The aim is a mean nearest-neighbour distance of 1.989 Å for TaVO4 (Cmmm), with a tolerance of 0.003 Å. The required pressure is located by a series of PW91 calculations in SIESTA. The settings considered here are restricted to 0, 5, 10, 15 and 20 GPa.

The search is begun at 0 GPa, where 1.998 Å is found. It is known that pressure usually brings the atoms closer together. With the current value too high, the calculation was therefore repeated at 5 GPa, which yielded 1.988 Å. With this value, the target of 1.989 Å is met within the tolerance, so the search was ended after two runs. An exact value of 1.989 Å would correspond, by interpolation between the runs, to roughly 4.50 GPa.